Aim: find which of 10 crystals of the CdI2 type reaches a lattice parameter c of 6.77 Å, give or take 0.07 Å. Method CHGNet 0.3.0, program the chgnet package, one crystal at a time.

The mean atomic mass of each candidate, known before the search:

\begin{tabular}{lr}
\hline
candidate & mean atomic mass (u) \\
\hline
Al2Cu & 39.17 \\
Al2Co & 37.63 \\
Ti2O & 37.24 \\
Cu2Ir & 106.44 \\
RhRu2 & 101.68 \\
PtRu2 & 132.41 \\
BaSi2 & 64.50 \\
Pt2Rh & 164.36 \\
PdTe2 & 120.54 \\
Nb2C & 65.94 \\
\hline
\end{tabular}

Among crystals of the CdI2 type, a higher mean atomic mass has mostly gone with a larger lattice parameter c in earlier results, so I let the mean atomic mass guide my choice.

For Nb2C, the first candidate, the lattice parameter c is 4.94 Å. Below target, so I go to Pt2Rh, with a higher mean atomic mass of 164.36 u, and get 6.81 Å. That is the one. I stop here.